Using the unnamed code with HISS, we screen 13 crystals that contain silicon one by one for a density of 9.606 g/cm³ within 0.300 g/cm³. Already known for all candidates is the mean atomic mass, shown below.

<table>
<tr><th>candidate</th><th>mean atomic mass (u)</th></tr>
<tr><td>CaSiO3 (cubic perovskite)</td><td>23.23</td></tr>
<tr><td>TiNbSi (P-62m)</td><td>56.29</td></tr>
<tr><td>VSi2 (Fddd)</td><td>35.70</td></tr>
<tr><td>Ti2SiGeO8 (I-4m2)</td><td>27.04</td></tr>
<tr><td>SiO2 (I-42d)</td><td>20.03</td></tr>
<tr><td>Be2Si (antifluorite)</td><td>15.37</td></tr>
<tr><td>TaMoSi (P-62m)</td><td>101.66</td></tr>
<tr><td>CdSiP2 (I-42d)</td><td>50.61</td></tr>
<tr><td>SiC (P3m1)</td><td>20.05</td></tr>
<tr><td>SiSnP2 (I-42d)</td><td>52.19</td></tr>
<tr><td>Ru2SiGe (P2_1)</td><td>75.71</td></tr>
<tr><td>Sr2SiO4 (I4/mmm)</td><td>38.19</td></tr>
<tr><td>CoSi2 (fluorite)</td><td>38.37</td></tr>
</table>

For crystals that contain silicon, earlier results link a higher mean atomic mass mostly to a higher density. This guides the selection. The calculation begins with TiNbSi and yields 6.022 g/cm³. Since the value lies below the target, we turn to TaMoSi, whose mean atomic mass is higher at 101.66 u. It gives 11.281 g/cm³. The value is too high. Ru2SiGe, with a lower mean atomic mass (75.71 u), gives 9.495 g/cm³. This crystal is the one sought, and the search ends.